Our target is a band gap of 4.29 eV for MgO (P4_2/mnm), within 0.01 eV. We vary the strain along [001] under uniaxial stress and calculate each setting with LAK in VASP 6.6.1. We treat the settings as a discrete list: -2, -1, 0, +1 and +2 %. A run at any value outside this list is not possible.

Our first setting is 0 %. It gives 4.26 eV. That is too low, and one run does not show which way to go, so we try -1 %. It gives 4.29 eV. With this value inside the tolerance, the search is complete after two runs.